Which of 12 crystals with the wurtzite structure has a band gap of 7.598 eV, within 0.200 eV? The band gap is calculated with WC in FLEUR MaX-R8.1, one candidate at a time. These calculations use geometries relaxed earlier with PBEsol. The table gives the mean atomic mass of every candidate, already known before the search.

```
candidate  mean atomic mass (u)
LiF                       12.97
AlP                       28.98
AgI                      117.39
HgSe                     139.78
MnTe                      91.27
InN                       64.41
ZnO                       40.69
InAs                      94.87
AgBr                      93.89
SiGe                      50.36
LiBr                      43.42
AgCl                      71.66
```

Past results for crystals with the wurtzite structure: where the mean atomic mass is higher, the band gap is mostly smaller. Choosing candidates on that basis. Run 1: InAs, with a band gap of 0.000 eV. Result below target. Next candidate LiF, whose mean atomic mass of 12.97 u is lower. It gives 7.667 eV. Match found: this is the crystal that was looked for. Search closed.